The target is a mean nearest-neighbour distance of 2.504 Å for FeNiPt (P3m1), within 0.001 Å. The setting to vary is the biaxial strain in the (0001) plane. Each run uses PBEsol in Quantum ESPRESSO 7.5. Only the following settings can be computed: 0, +1, +2 and +3 %.

At +3 %, the first run yields 2.500 Å. An extreme setting was tried first. The value there is too low. Only one direction is left open. Setting +1 % is run next. It yields 2.507 Å.

From the last two runs, a straight line gives about +1.9 %. We take +2 %, the nearest setting. It returns 2.504 Å. This is close enough. The search is complete after three runs.

The runs are summarized in the following table. They appear in the order in which they were carried out.

<table>
<tr><th>strain (%)</th><th>mean nearest-neighbour distance (Å)</th></tr>
<tr><td>3</td><td>2.500</td></tr>
<tr><td>1</td><td>2.507</td></tr>
<tr><td>2</td><td>2.504</td></tr>
</table>